Search over biaxial strain in the (0001) plane for the maximum atomic spin moment of TaCrMoC3 (P3m1)

Goal: find the biaxial strain in the (0001) plane at which TaCrMoC3 (P3m1) has a maximum atomic spin moment of 1.545 μB, within 0.010 μB. We use PBEsol calculations in VASP 6.6.1. Structure relaxation was done with PBE prior to the calculations listed here. The data set covers -2, -1, 0, +1 and +2 % and no other settings.

The search begins at 0 %, with a result of 1.717 μB.

The result is above the target. A second run at +2 % shows the direction. It gives 1.787 μB.

The last step went the wrong way. The next run is at −2 %, on the other side. It gives 1.550 μB.

The target is met within the tolerance. The search ends after three runs.

The following table gives every run in order.

```
strain (%)  max. spin moment of an atom (μB)
0                                      1.717
2                                      1.787
−2                                     1.550
```